# A search of crystals that contain antimony for a given mean nearest-neighbour distance

The task is to find, among 12 crystals that contain antimony, one with a mean nearest-neighbour distance of 1.864 Å ± 0.030 Å. Candidates are calculated one after another with PET-MAD-S 1.6 in UPET.

The table gives the known mean atomic mass of all candidates.

| candidate | mean atomic mass (u) |
|---|---|
| AlB6Sb3N4 (Cm) | 36.7 |
| InBSbP (R3m) | 69.6 |
| In8Sb3As2P3 (P3m1) | 95.4 |
| Al2Ga3In3Sb8 (Cm) | 98.9 |
| CdSbS2Br (C2/m) | 75.6 |
| Al3Ga2InSb6 (P31m) | 88.8 |
| GaBSbN (P3m1) | 54.1 |
| ZnPbSbP (Pmm2) | 106.3 |
| Al5Sb3As2 (I-4m2) | 65.0 |
| AlGa2SbP2 (Cm) | 58.4 |
| Ta2NbSbO10 (Amm2) | 52.6 |
| AlIn4Sb2As3 (C2) | 95.5 |

Earlier results for crystals that contain antimony show that those with a higher mean atomic mass mostly have a larger mean nearest-neighbour distance. This guides the choice of the next candidate.

1. The first candidate is ZnPbSbP, with a mean nearest-neighbour distance of 2.532 Å.
2. The result lies above the target, which points to a lower mean atomic mass. The next candidate is Al5Sb3As2, with 65.0 u, and it gives 2.578 Å.
3. The result for Al5Sb3As2 moved away from the target, against the rule of thumb, so the mean atomic mass is not all that counts. The search continues. Because the last result exceeds the target, AlB6Sb3N4 is taken next for its lower mean atomic mass of 36.7 u. Its result is 1.825 Å.
4. The value is too low, so the search turns to a higher mean atomic mass: GaBSbN, at 54.1 u, gives 1.851 Å.

The result matches the target of 1.864 Å within the tolerance, and this crystal is the one sought. The search ends after four runs.